Tuning the minimum direct gap of NaLiMg2F6 (Amm2) by pressure

The aim is the pressure that brings the minimum direct gap of NaLiMg2F6 (Amm2) to 10.162 eV within 0.040 eV. The calculations use HSE06@PBE in GPAW 26.7.0. Prior to these calculations, the structures were relaxed with r2SCAN. Calculations are available only at 0, 2.5, 5 and 10 GPa.

We begin at 0 GPa, which gives 9.437 eV.

Because the first run, at the end of the range, produced a value below the target, the search continued on the only side left. The run at 2.5 GPa gave 9.652 eV.

A straight line through the two most recent points meets the target near 8.4 GPa. The run at 10 GPa, the nearest possible setting, yields 10.176 eV.

This result lies within the tolerance, which ends the search after three runs.